For YSc2N3 (Immm), we look for the pressure that gives a change in volume per atom of -2.1 % within 0.1 %. Each run is a calculation with PBE in Quantum ESPRESSO. Each run must use one of the following settings: 2, 4, 6 and 8 GPa.

At 6 GPa, the calculation yields -3.1 %.

The result falls short of the target. With only one run, the direction is not yet known, so 2 GPa is tried next, giving -1.1 %.

A linear estimate from the last two runs places the target near 4.0 GPa. We therefore run at 4 GPa, the closest setting available, and obtain -2.1 %.

This agrees with the target of -2.1 % within the tolerance, which concludes the search after three runs.

The runs described in this section are listed below in chronological order.

```
pressure (GPa),change in volume (%)
6,-3.1
2,-1.1
4,-2.1
```